The task: among 14 crystals that contain scandium, find one with a volume per atom of 24.6 Å³, give or take 0.7 Å³. Each candidate is calculated separately with PBEsol, using VASP 6.6.1. Each candidate's mean atomic mass is known in advance and listed here.

```
candidate	structure	mean atomic mass (u)
ScAl3	I4/mmm	31.5
ScGe	Cmcm	58.8
ScAlH6	Fm-3m	9.7
ScRu3	Cu3Au type	87.0
Sc5Al11N16	P1	23.3
ScTlBr4	P4/mmm	94.8
Sc3Al	P4/mmm	40.5
SmScO3	Pnma	48.7
Cs3ScCl6	Fm-3m	65.6
CaScBr5	P4/mmm	69.2
NaScTe2	P4/mmm	80.8
ScAl2As3	P3m1	53.9
ScB2	fluorite	22.2
KScS2	P4/mmm	37.0
```

For crystals that contain scandium, earlier results show the mean atomic mass and the volume per atom mostly rising together, so a higher mean atomic mass suggests a larger volume per atom. That guides our choice. As a first try we take Sc3Al. The calculated volume per atom is 20.9 Å³. Since the result is too low, ScAl2As3 comes next. Its mean atomic mass of 53.9 u is higher. The calculation gives 24.5 Å³. This crystal meets the target, and we have found it after two runs.